### Dependence of the Fermi velocity of NiAg2Pd (Pmmm) on biaxial strain in the (010) plane

At which biaxial strain in the (010) plane does the Fermi velocity of NiAg2Pd (Pmmm) come to 3.139 ×10⁵ m/s, within a tolerance of 0.010 ×10⁵ m/s? This is established through calculations with PBE using FLEUR. The set of permitted settings comprises -0.8, 0, +0.8 and +1.6 % and nothing beyond these.

An initial calculation at +0.8 % yields 3.011 ×10⁵ m/s. The value falls short of the target, but one run gives no indication of the direction to take. A second run at 0 % gives 3.093 ×10⁵ m/s. According to a linear estimate from the last two runs, the target lies at about -0.45 %. The calculation is carried out at -0.8 %, the nearest available setting, and produces 3.141 ×10⁵ m/s. The target is thereby reached within the tolerance, and the search closes after three runs.